Searching among crystals of space group Cmcm that contain oxygen for a target band gap

Which of these 11 crystals of space group Cmcm that contain oxygen has a band gap of 6.408 eV, within 0.200 eV? We calculate the band gap with PBEsol in SIESTA, one candidate at a time. The structures used here had already been relaxed with another method, r2SCAN.

Here are the candidates together with their known mean atomic mass.

| candidate | mean atomic mass (u) |
|---|---|
| BaSrZrO4 | 54.31 |
| MgSO4 | 20.06 |
| Al2O3 | 20.39 |
| SiO2 | 20.03 |
| Y2HfO5 | 54.54 |
| MgHf2O5 | 57.66 |
| Ca4BiAsO | 65.74 |
| La3NbO7 | 56.51 |
| NaNbO3 | 32.78 |
| CdSO4 | 34.74 |
| Hf2ZnO5 | 62.79 |

Among crystals of space group Cmcm that contain oxygen, a higher mean atomic mass has mostly gone with a smaller band gap in earlier results. This tells us where to look first.

Our first calculation is for La3NbO7, with a result of 2.891 eV.

To bring the result up, we pick a crystal with a lower mean atomic mass, namely SiO2 at 20.03 u. The calculation gives 6.305 eV.

The answer is SiO2: its 6.305 eV meets the target, and we needed two runs to find it.